Adjusting share of Pt replaced by Pd to reach a chosen lattice parameter b in Pt4Si3Ge (Pm)

Goal for Pt4Si3Ge (Pm): find the share of Pt replaced by Pd that gives a lattice parameter b of 3.49 Å, to within 0.01 Å. Runs are done in UPET 0.3.1 at the PET-MAD-S 1.6 level. Calculations are limited to 0, 25, 50, 75 and 100 %.

Run 1, at 0 %, yields 3.59 Å. First run used the outermost setting, and the value was too high. That leaves settings on one side only. Next: 50 %, which gives 3.54 Å.

A straight line through the last two runs reaches the target at about 100 %. The nearest available setting is 100 %, which gives 3.43 Å. Straight-line estimate: 73 %. The run at 75 %, nearest to it, yields 3.49 Å. That is within the tolerance of the target, so the search stops here.